We determine the pressure at which the density of Sr2ZrTiO6 (P4/mmm) reaches 5.119 g/cm³ within 0.008 g/cm³, using rigid-ion Morse calculations in LAMMPS. Calculations are available only at the following settings: 0, 1.5, 3 and 6 GPa.

At 6 GPa, the initial calculation yields 5.282 g/cm³. The result so far is too high. Given that pressure raises the density, 3 GPa is chosen next and yields 5.202 g/cm³. From a straight line through the last two runs, the target lies at about -0.1 GPa. The run at 0 GPa, the closest available setting, gives 5.117 g/cm³. This agrees with the target within the tolerance. The search ends after three runs.